Among 13 oxygen vacancies, the task is to find one with a defect formation energy of 1.097 eV, within 0.200 eV. Candidates were run with r2SCAN in VASP, one by one. Earlier calculations give the following values of outward shift of the neighbours for the candidates.

| candidate | crystal structure | defect | mean outward shift of neighbours (Å) |
|---|---|---|---|
| Ba2ZnGe2O7 | P-42_1m | O vacancy (next to 1 Ge), cell of 23 atoms | -0.10 |
| Zr2HfTiO8 | I-4 | O vacancy (3-fold site), cell of 23 atoms | -0.03 |
| ZrHfTiGeO8 | I-4 | O vacancy (next to 1 Ge), cell of 23 atoms | -0.34 |
| Si2GeSnO8 | Pm | O vacancy (site 7 of 8), cell of 47 atoms | -0.04 |
| Mg3Zn5O8 | Pm | O vacancy (site 3 of 8), cell of 31 atoms | -0.07 |
| AgO | P4_2/mmc | O vacancy, cell of 31 atoms | -0.22 |
| Mg4HfTiO8 | P222_1 | O vacancy (site 1 of 4), cell of 27 atoms | -0.01 |
| NaMgBO3 | C2/c | O vacancy (5-fold site), cell of 35 atoms | -0.18 |
| Al2O3 | R-3c | O vacancy, cell of 39 atoms | -0.04 |
| LiGaSiO4 | C2/m | O vacancy (4-fold site), cell of 27 atoms | -0.16 |
| MgZnO2 | P4/mmm | O vacancy (next to 4 Mg and 2 Zn), cell of 31 atoms | -0.03 |
| SiO2 | P2_13 | O vacancy (site 1 of 2), cell of 23 atoms | -0.25 |
| Au2O | Pn-3m | O vacancy, cell of 23 atoms | -0.36 |

Earlier data on oxygen vacancies point the way here. Those with a larger outward shift of the neighbours mostly show a higher defect formation energy.

A first calculation for the O vacancy in MgZnO2 yields a defect formation energy of 6.217 eV. That is too high, so a crystal with a smaller outward shift of the neighbours comes next: the O vacancy in SiO2, with an outward shift of the neighbours of -0.25 Å. It gives 1.117 eV. This crystal is the one we were looking for, so the search stops here.